The aim was to find the strain along the line at right angles to a shortest lattice vector under uniaxial stress at which W2MoSe3S3 (single layer) attained a mean nearest-neighbour distance of 2.4476 Å within 0.0009 Å. Calculations were performed with Stillinger-Weber in LAMMPS. Only the settings 0, +1.2, +2.4 and +3.6 % were available for the calculations.

The search began at +1.2 %, which gave 2.4357 Å. The next step followed from the fact that stretching a crystal usually moves its atoms apart. Given that the value so far was too low, +2.4 % was evaluated and produced 2.4420 Å.

A linear estimate from the last two runs placed the target near +3.5 %. The run at +3.6 %, the closest available setting, yielded 2.4475 Å. This value fell within the tolerance, so the search was concluded after three runs.